My question here is which of 13 crystals that contain palladium reaches a density of 5.134 g/cm³, with a tolerance of 0.300 g/cm³. I answered it by calculating candidates one after another with PBEsol in SIESTA.

The candidates and their known mean atomic masses are as follows.

| candidate | structure | mean atomic mass (u) |
|---|---|---|
| Ti2ZnPd | P4/mmm | 66.88 |
| PdReAs | P-62m | 122.52 |
| TiPdSi2 | Pmn2_1 | 52.61 |
| Ni3Pd | Pmmm | 70.62 |
| CoPdSi | half-Heusler | 64.48 |
| PdP2 | C2/c | 56.12 |
| Cu4Au3PdSn4 | Amm2 | 118.86 |
| CuPd5Sn6 | P-3m1 | 108.99 |
| AuPd3Pt | Pmmn | 142.26 |
| Cs2PdBr6 | Fm-3m | 94.63 |
| PdO | zinc blende | 61.21 |
| NiPdSi4 | P4/mmm | 46.24 |
| La2PdO4 | I4/mmm | 64.03 |

In earlier results for crystals that contain palladium, the mean atomic mass and the density have mostly risen together, a higher mean atomic mass going with a higher density. I follow this trend in picking the next candidate. The first candidate is CoPdSi, with a density of 7.948 g/cm³. As the value is too high, I went on to TiPdSi2, whose mean atomic mass of 52.61 u is lower. The calculation gives 5.729 g/cm³. A linear estimate from the last two results places the target near a mean atomic mass of 49.43 u. The closest remaining candidate is NiPdSi4 (46.24 u), which gives 5.256 g/cm³. That matches the target of 5.134 g/cm³, and the search among the crystals is complete.